The target is a bulk modulus of 112.6 GPa for Ag (fcc), with a tolerance of 5.0 GPa. Runs with PET-OMAD-S in UPET 0.3.1 are made at different values of the share of Ag replaced by Pd until it is met. Calculations are available only at 0, 25, 50, 75 and 100 %.

The initial run is made at 50 % and gives 147.7 GPa. The value so far exceeds the target. To find the direction, a second run is made at 25 %, which gives 130.1 GPa. A linear estimate based on the two most recent runs gives about 0 %. The nearest setting available is 0 %, and the result there is 112.5 GPa. This meets the target of 112.6 GPa within the tolerance. Three runs were needed in total.